To find the strain along [001] under uniaxial stress that gives NaHO (P2_1/m) a band gap of 6.009 eV (within 0.006 eV), we ran a series of G0W0@PBE calculations in VASP. Before these calculations, all structures had been relaxed with PBEsol. Only the settings -2.4, -1.2, 0, +1.2 and +2.4 % can be used here, so any value in between has to be judged from these runs.

The first run, at 0 %, gives 5.916 eV. Too low. One run is not enough to know which way to go, so the next run is at +1.2 %. It gives 5.910 eV. The last change took us further from the target. Running instead at -1.2 %, on the opposite side, gives 5.950 eV. Since the last step moved toward the target without reaching it, we go further, to -2.4 %, and obtain 6.008 eV. This falls inside the tolerance, so no further runs are needed. In total the search took four runs.

Below is the complete list of runs, kept in the order in which they were done.

<table>
<tr><th>strain (%)</th><th>band gap (eV)</th></tr>
<tr><td>0</td><td>5.916</td></tr>
<tr><td>1.2</td><td>5.910</td></tr>
<tr><td>-1.2</td><td>5.950</td></tr>
<tr><td>-2.4</td><td>6.008</td></tr>
</table>